Dependence of the density of Au9HgSn2 (C2) on the biaxial strain in the (001) plane

I looked for the biaxial strain in the (001) plane at which the density of Au9HgSn2 (C2) reaches 15.646 g/cm³, within 0.020 g/cm³, by calculating it with PBE in the unnamed code. Only 0, +1, +2 and +3 % can be used as settings.

Starting at 0 %, I obtain 15.813 g/cm³. At this point the result was too high. It is known that stretching a crystal usually lowers its density, so the next run used +1 % and gave 15.697 g/cm³.

Since the last step did not go far enough, I moved on to +2 % and obtained 15.579 g/cm³. No available setting meets the tolerance. The target of 15.646 g/cm³ lies between the results for +1 % and +2 %, which are neighbouring settings, but neither is close enough. The closer of the two is +1 %, with 15.697 g/cm³. A straight line between the two results reaches the target at about +1.4 %.